Using PBE in VASP 6.6.1, we look for the biaxial strain in the (010) plane at which InAgSeS (I2_12_12_1) has a volume per atom of 26.98 Å³, give or take 0.02 Å³. We can only run the calculation at -1, 0, +1 and +2 %.

The starting point is +1 %, with a result of 27.14 Å³. So far the result is too high. We know that stretching a crystal usually gives it more volume, and that points the search toward 0 %. The run with 0 % gave 26.98 Å³. That is inside the tolerance for a target of 26.98 Å³, so we stop after two runs.